## Finding the pressure at which AlBN2 (P-3m1) reaches a given density

In this exercise we look for the pressure at which AlBN2 (P-3m1) has a density of 2.553 g/cm³, within 0.020 g/cm³. The calculations are done with PET-OMAD-S+D3(BJ) in UPET. In this exercise the calculations can be carried out only at the settings 0, 1.5, 3, 4.5 and 6 GPa, so the answer must be chosen from among these values.

We begin at 6 GPa and obtain 2.606 g/cm³. So far the value is too high. Since pressure raises the density, the next setting should lie on the side that corrects this, and we therefore try 3 GPa, which gives 2.462 g/cm³. If the last two results are joined by a straight line, the target falls at about 4.9 GPa. We calculate at 4.5 GPa, the available setting nearest to it, and get 2.542 g/cm³. This is within the tolerance of the target, so the search ends here.

For reference, every run from this exercise is collected in the following table in the order it was carried out.

```
pressure (GPa)  density (g/cm³)
6                         2.606
3                         2.462
4.5                       2.542
```